The question is at which biaxial strain in the (0001) plane the mean nearest-neighbour distance of Nb6CN2 (P-3m1) reaches 2.1683 Å, within 0.0007 Å. I answered it with r2SCAN calculations in VASP. We can run the calculations at -3, -2, -1 and 0 % and at no other setting.

I started at 0 %, which gives 2.1782 Å. So far the value is too high. The next setting follows from the fact that stretching a crystal usually moves its atoms apart, which points to -1 %. Its result is 2.1732 Å. A straight line through the last two runs reaches the target at about -2.0 %. The nearest available setting is -2 %, which gives 2.1681 Å. This is close enough to 2.1683 Å, and the search ends after three runs.